For GaSb (zinc blende), the pressure yielding a linear thermal expansion coefficient at 300 K of 5.4 ×10⁻⁶/K to within 0.2 ×10⁻⁶/K is sought. PBEsol calculations with Quantum ESPRESSO are used for this purpose. The accessible settings were limited to 0, 1, 2, 3 and 4 GPa, and no intermediate values were considered.

The first run, at 0 GPa, gives 6.4 ×10⁻⁶/K. The value from the first run at an extreme setting was found to be too high, which left settings on one side only. 1 GPa was taken next and gave 5.5 ×10⁻⁶/K. This result is within the tolerance, so the search was concluded.